Sought is a crystal among 13 crystals that contain cobalt whose formation energy is 0.13 eV/atom (within 0.03 eV/atom). Candidates are calculated one after the other with SevenNet-0, using SevenNet.

The mean nearest-neighbour distance of each candidate, known from earlier calculations, is listed in the table below.

```
candidate,mean nearest-neighbour distance (Å)
TaCo2Mo (Pmmm),2.6066
Ga3Co2 (P-4c2),2.3386
LiCoIrSi (F-43m),2.4668
Fe2Co3Ni2Pt7 (P4mm),2.6305
CoNiSi4 (Fd-3m),2.3188
CoPdSiGe (Pm),2.3426
YVCoAg (Amm2),2.5103
Co3NiPd4 (R-3m),2.6478
Fe2CoNiPt3Rh (Pm),2.5995
Al4Co3Ru (P4/mmm),2.4928
Mn5In6Co (Immm),2.6922
ScCo2Si2 (I4/mmm),2.3819
TaCo2Ru (P4/mmm),2.6180
```

Among crystals that contain cobalt, a larger mean nearest-neighbour distance has mostly been found together with a higher formation energy in earlier results. The choice of the next candidate was guided by this.

The first candidate is TaCo2Mo, for which -0.05 eV/atom is obtained. The result is below the target. Mn5In6Co, whose mean nearest-neighbour distance is larger (2.6922 Å), is calculated next, and 0.13 eV/atom is obtained. Since the result lies within the tolerance of the target, the search among the crystals is ended here, after two runs.